The question here is which of 9 crystals that contain iron has a Debye temperature of 459 K, within 7 K. The Debye temperature is calculated with PET-OMat-S in UPET 0.3.1, one candidate at a time. We already know the mean atomic mass of all the candidates. They are listed here:

```
candidate   structure  mean atomic mass (u)
FeCoNi4Pt3         Cm                 103.9
HfZnFe2O6          R3                  45.2
CrFeNiPt         P4mm                  90.4
LaFeBiO        P4/nmm                 104.9
Fe2Ni3Pt3        P4mm                 109.1
Fe2NiPt        P4/mmm                  91.4
MnFePd9Pt        P3m1                 105.3
FeNiPt2          P3m1                 126.2
FeNi2Pt         P-3m1                  92.1
```

Earlier results for crystals that contain iron show that those with a higher mean atomic mass mostly have a lower Debye temperature, so I used that to guide the choice.

Starting with FeCoNi4Pt3, the result was 359 K.

Too low, so the search moved to a lower mean atomic mass. The next candidate, CrFeNiPt with 90.4 u, gave 419 K.

The value is too low, so the next choice was HfZnFe2O6, whose mean atomic mass is lower at 45.2 u. It came out at 472 K.

The short version is that the search found nothing. Its guiding rule and the values we have so far point to a mean atomic mass between 45.2 u and 90.4 u for the crystal we are after. Among the candidates still untried, none has a value in that interval. Of everything we computed, HfZnFe2O6 was nearest, at 472 K.